I ask at which strain along [001] under uniaxial stress the volume per atom of ZrN (rock salt) reaches 11.835 Å³, within 0.009 Å³, and answer it with rSCAN calculations in GPAW 26.7.0. The available settings are limited to -2.4, -1.6, -0.8 and 0 %. No other settings can be run.

The first run, at 0 %, gives 11.954 Å³. Because stretching a crystal usually gives it more volume, a value that is too high tells me which side to search. I choose -1.6 % and obtain 11.832 Å³. With this value inside the tolerance, the search is complete after two runs.